Search over share of In replaced by Ga for In4TeSeS2 (P3m1), target lattice parameter c 16.4970 Å within 0.0400 Å, using PBE+D3(BJ) in the unnamed plane-wave code. Choice of setting is restricted to 0, 37.5, 62.5, 75 and 100 %.

First run at 37.5 %: 16.2311 Å. Below target, direction unknown. Second run at 75 %: 15.9071 Å.

A straight line through the last two results points to about 7 %. 0 % is the nearest setting and gives 16.4876 Å. 0 % meets the target: 16.4876 Å, against 16.4970 Å, after three runs.